Which of 14 crystals of two elements has an effective hole mass of 0.343 mₑ, within 0.060 mₑ? To answer this, the effective hole mass is computed for each candidate in turn, with TASK in GPAW. These calculations used structures relaxed in advance with HSE06.

Earlier calculations give the following values of minimum direct gap for the candidates.

| candidate | structure | minimum direct gap (eV) |
|---|---|---|
| Na3P | ReO3 type | 1.93 |
| Ag3P | ReO3 type | 2.13 |
| BaO | NiAs type | 3.91 |
| MgS | wurtzite | 6.02 |
| ZnTe | P6_422 | 1.55 |
| ZnTe | wurtzite | 2.58 |
| GeSe2 | I-42d | 2.86 |
| BaO2 | I4/mmm | 3.75 |
| InP | zinc blende | 1.77 |
| ZnS | wurtzite | 3.83 |
| HfSe2 | P4_2/nmc | 1.32 |
| SnO2 | rutile | 2.80 |
| HfS2 | P4_2/nmc | 1.87 |
| AlN | rock salt | 7.65 |

In selecting candidates, use was made of the observation that crystals of two elements with a larger minimum direct gap mostly have a larger effective hole mass, according to earlier results.

The first calculation, for BaO2, yields an effective hole mass of 3.266 mₑ.

The value exceeds the target. The next candidate therefore has a smaller minimum direct gap: HfSe2, at 1.32 eV, which gives 0.372 mₑ.

As the result lies within the tolerance, the search ended with this crystal.